We want the band gap of Sr2ZnS3 (Pnma) to be 2.457 eV, within 0.006 eV, and vary the biaxial strain in the (001) plane to get there. The calculations use PBE in VASP. The available settings are -2.4, -1.2, 0, +1.2 and +2.4 %. Runs at other values are not possible.

The first run, at 0 %, gives 2.432 eV. Too low. One run alone does not tell which way to move, so a second run follows at −2.4 %, giving 2.474 eV.

The linear estimate from the last two runs is about −1.4 %. The nearest setting that can be used is −1.2 %. It gives 2.459 eV. This is within the tolerance, so the search stops here.